For MoP (WC type), the strain along [11-20] under uniaxial stress is sought at which the Fermi velocity comes to 6.500 ×10⁵ m/s within 0.010 ×10⁵ m/s. The runs use PBE in FLEUR MaX-R8.1. The crystal structures were relaxed with PBEsol beforehand. Calculations are available only at the following settings: -3, -2, -1 and 0 %.

The first run, at −1 %, gives 6.388 ×10⁵ m/s. The value is too low. With only one run the direction is unknown, so a second run follows at 0 %, giving 6.297 ×10⁵ m/s.

Drawing a straight line through the last two results puts the target near −2.2 %. At −2 %, the nearest setting, the value is 6.445 ×10⁵ m/s. The last two runs, joined by a straight line, meet the target at about −2.7 %. The run at −3 %, the nearest available, gives 6.497 ×10⁵ m/s. With this value inside the tolerance, the search is complete after four runs.